At which share of As replaced by Sb does the transverse speed of sound of Be2SiSnAs4 (I-4) come to 3.01 km/s, within 0.03 km/s? Calculations with r2SCAN in VASP 6.6.1 are used to answer this. Runs can be performed at 0, 25, 50, 75 and 100 %, and at no other setting.

A first calculation at 100 % gives 2.74 km/s.

The first run used the extreme setting at one end of the available range, and its value was already too low. Only settings on one side of it could therefore raise the value, and the next run used 50 %, which gave 3.01 km/s.

The deviation from the target is within the tolerance. The search therefore ends.